Finding the share of O replaced by N that sets the lattice parameter c of CaZn3O4 (Amm2)

For CaZn3O4 (Amm2) we seek the share of O replaced by N that brings its lattice parameter c to 8.263 Å, allowing a tolerance of 0.010 Å. The calculations are run with r2SCAN in VASP 6.6.1. The settings at which a run can be made are 0, 6.25, 12.5 and 25 %, and none besides.

We begin at 25 % and obtain 8.534 Å. The opening run, at an extreme setting, gave too high a value. That leaves settings on a single side. Next is 12.5 %, with a result of 8.400 Å.

The direction was correct but the distance too small, so 0 % comes next, giving 8.256 Å. The value is now close enough to 8.263 Å, and no further runs are needed.